Which of 14 crystals of 5 elements has an effective hole mass of 1.593 mₑ, within 0.080 mₑ? To answer this, we calculate the effective hole mass with r2SCAN+D3(BJ)-ATM in the unnamed plane-wave code, one candidate at a time. We begin with what is already known. Earlier calculations provide the band gap for every candidate, and these values are collected here.

```
candidate,structure,band gap (eV)
HfSiGeSnO8,Imm2,2.85
Y2AlGa2InN6,P1,2.64
CaMg2ZnCd2Se6,Cm,2.08
SnH20Se2C8Cl4,P2_1/c,3.06
YAlGaInO6,R3,3.49
CuH12C4I2N20,P4nc,1.11
Zn3Al3SbAs2Se3,Cm,1.54
Zn3Ga3SbAs2S3,Cm,1.10
Cs4GeSnICl11,Cm,1.98
MgZnSiGeP4,I-4,1.57
AlGaIn2Sb3As,Cm,0.46
Ga2CuPSeS,C222_1,0.76
ZrHfTiGeO8,I-4,2.60
Zn3Ga3Sb2AsS3,Cm,0.66
```

Earlier results for crystals of 5 elements show that those with a larger band gap mostly have a larger effective hole mass, and this guides the choice of candidates. The first candidate is Zn3Ga3SbAs2S3, with an effective hole mass of 0.185 mₑ. That is too low, so the next candidate should have a larger band gap: Y2AlGa2InN6, at 2.64 eV. It gives 1.440 mₑ. A straight line through the last two results puts the target at a band gap of about 2.83 eV. Of the remaining candidates, HfSiGeSnO8 comes nearest, with 2.85 eV, and gives 1.569 mₑ. This matches the target within the tolerance, so this crystal is the one we were looking for.